**Screening of crystals that contain potassium for band gap**

For 10 crystals that contain potassium, the question is which one reaches a band gap of 5.9 eV within 0.2 eV. One candidate after another is calculated with r2SCAN, using VASP.

For each candidate, the volume per atom is known from earlier calculations and is given here.

| candidate | volume per atom (Å³) |
|---|---|
| KB3H8 (Cmcm) | 9.7 |
| KAgCl2 (R-3m) | 25.4 |
| KH3O2 (P2_1/c) | 10.2 |
| KF (rock salt) | 18.8 |
| KCl (P6_3/mmc) | 38.6 |
| K3SBr (Pm-3m) | 42.2 |
| KI (zinc blende) | 62.4 |
| K2Cd (I4/mmm) | 49.8 |
| KMgI3 (cubic perovskite) | 39.3 |
| KF (NiAs type) | 18.8 |

For crystals that contain potassium, earlier results indicate that the band gap is mostly smaller where the volume per atom is larger. This trend guides the choice.

For the first candidate, KMgI3, the band gap comes out as 1.8 eV. This is too low, so a crystal with a smaller volume per atom comes next: KB3H8, whose volume per atom is 9.7 Å³. It gives 6.2 eV. Joining the last two results by a straight line gives a volume per atom of roughly 11.7 Å³ for the target. With a volume per atom of 10.2 Å³, KH3O2 is the closest of those left, and its result is 5.2 eV. The search ended without a match. Based on the results gathered and the rule that guided the search, the wanted crystal was expected to have a volume per atom between 9.7 Å³ and 10.2 Å³, yet none of the untried candidates fell within that range. The closest result was that of KB3H8, at 6.2 eV.